The question here is which of 13 crystals of four elements has a band gap of 2.296 eV, within 0.090 eV, with the band gap calculated for one candidate at a time at the r2SCAN level in VASP. For each of the candidates, the formation energy has already been calculated in earlier work, and these values are collected in the table below.

| candidate | formation energy (eV/atom) |
|---|---|
| NaLaZr2O6 (I-42m) | -3.50 |
| KNaNiF6 (F-43m) | -2.40 |
| Al3NiCuIr (Cmcm) | -0.50 |
| V2AlBiO8 (P-1) | -2.44 |
| Hf2TiSiO8 (Pm) | -3.41 |
| ZnAg2SnS4 (Ama2) | -0.47 |
| Ga2CuAuS4 (I-4) | -0.58 |
| Zn3Pb3Se4S2 (P4mm) | -0.50 |
| Si3GeSn2P8 (Pm) | 0.11 |
| MnCr3AlGa (P4mm) | 0.07 |
| Cr2FeRuN (P4/mmm) | 0.10 |
| Cs2PdPt2Se4 (Fmmm) | -0.86 |
| ZrTi2Mo2N5 (C2/m) | -1.31 |

Among crystals of four elements, earlier results indicate that a higher formation energy mostly goes together with a smaller band gap, which served as a guide in selecting the next candidate. The search starts with Ga2CuAuS4, for which the calculation gives 0.809 eV. The value lies below the target, which points to a candidate whose formation energy is lower. For KNaNiF6, with -2.40 eV/atom, the result is 2.313 eV. This crystal is therefore the one that was sought, and the search ended there.